Which strain along [110] under uniaxial stress gives HfSiO4 (F-43m) the wanted uniaxial stress

This search looks for the strain along [110] under uniaxial stress that gives HfSiO4 (F-43m) a uniaxial stress of 1.198 GPa, within 0.200 GPa. Each run is a calculation with MACE-MPA-0 in MACE. The calculations could be run only at -2.4, -1.2, +1.2 and +2.4 %.

The first run, at −1.2 %, gives −0.705 GPa. The value stands too low at this point. Because more stretching needs more tensile stress, the right move is clear. The search goes to +1.2 %. There it finds 0.751 GPa. Following a straight line through the last two points leads to about +1.9 %. The nearest setting on offer is +2.4 %, and it yields 1.539 GPa. The two neighbouring settings +1.2 % and +2.4 % enclose the target of 1.198 GPa. Yet neither result lands within the tolerance. There is no setting in between to try. The best available is +2.4 %, at 1.539 GPa. A linear estimate places the target near +1.9 %.